The task is to find the biaxial strain in the (010) plane at which the mean nearest-neighbour distance of TiWAs2 (Imm2) reaches 2.5715 Å, within 0.0009 Å. Calculations with PET-OMat-S in UPET 0.3.1 answer this. Calculations are available only at -1, -0.5, 0, +0.5 and +1 %.

A first calculation at -0.5 % yields 2.5625 Å.
A result that is too low calls for a change of setting. The change is chosen because stretching a crystal usually moves its atoms apart. +0.5 % is taken next. It yields 2.5713 Å.
This value is close enough to the target. The search is complete.